## Pressure and the lattice parameter c of SiO2 (P3_121)

The pressure is sought at which the lattice parameter c of SiO2 (P3_121) comes to 5.29 Å, within 0.01 Å. The lattice parameter c is calculated with MACE-MPA-0 in MACE 0.3.16. The admissible settings are 0, 3, 6 and 9 GPa, and no others.

Run 1 (0 GPa): 5.52 Å. It is known that pressure usually shortens the lattice parameters. With the value too high, the search moves to 3 GPa, which gives 5.41 Å. The last two runs, joined by a straight line, put the target near 6.3 GPa. Run at 6 GPa, the closest available: 5.34 Å. Estimate (straight line, last two runs): 8.1 GPa. Available setting closest to it: 9 GPa, with 5.29 Å. The result lies within the tolerance around the target 5.29 Å. The search stops after four runs.

Summary of runs in the sequence carried out:

```
pressure (GPa),c (Å)
0,5.52
3,5.41
6,5.34
9,5.29
```